At what pressure does the volume per atom of Mg4HfSiO8 (C2/m) come to 10.43 Å³, within a tolerance of 0.05 Å³? Calculations with PBE in VASP are used to find out. Calculations for this entry are available only at 0, 4, 8, 12 and 16 GPa.

At 0 GPa, the starting point, the calculation yields 10.96 Å³.

Given that pressure lowers the volume per atom, a result that is too high calls for a move toward 8 GPa. The run there gives 10.43 Å³.

This meets the target of 10.43 Å³ within the tolerance, and the search is complete.